How the biaxial strain in the (001) plane can be chosen to give CdCuAgSiTe4 (I-4) a set band gap

Our aim is to find the biaxial strain in the (001) plane at which CdCuAgSiTe4 (I-4) has a band gap of 1.07 eV, within 0.01 eV. To this end we carry out a series of HSE06 calculations in VASP. Here the choice is limited: a run can be performed at -0.8, 0, +0.8 and +1.6 %, and at no other setting.

Starting at +0.8 %, we obtain 1.12 eV. The value is above the target, but from one run alone we cannot tell in which direction to go. A second run at 0 % gives 1.16 eV. By a linear estimate from the last two runs, the target should lie at about +1.80 %. The run at +1.6 %, the nearest setting available, gives 1.07 eV. The result therefore lies close enough to the target of 1.07 eV, and we stop after three runs.